The aim is to find the biaxial strain in the (0001) plane at which the band gap of MoSe2 (P6_3/mmc) reaches 1.25 eV, within 0.01 eV. Calculations with HSE06@PBE in GPAW answer this. Before these calculations, all structures had been relaxed with PBE+D3(BJ). The set of possible settings was limited to -3, -2, -1 and 0 %.

The starting point is 0 %. It gives 1.15 eV.

Since the first setting lies at one end of the range, a result that is too low leaves only one side open. The search moves to -1 %. This run gives 1.18 eV.

A straight line through the last two runs reaches the target at about -3.3 %. The nearest available setting is -3 %. It gives 1.25 eV.

The result is within the tolerance. No further runs are needed.